We searched for the thickness of a film with (010) faces at which the electron affinity of Cd4TeSeS2 (Cm) equals 3.494 eV to within 0.030 eV. All runs used r2SCAN as implemented in VASP. Only the settings 4.3, 6.4, 8.6 and 10.7 Å can be computed.

At 10.7 Å, the first calculation gave 4.087 eV. Starting at the limit of the range, the first run gave too high a value. The remaining settings all lie on one side of it. Of these, 6.4 Å comes next. Its run gives 3.816 eV.

A further step in the same direction, to 4.3 Å, gave 3.477 eV. This lies within the tolerance of the target value. No further runs are needed.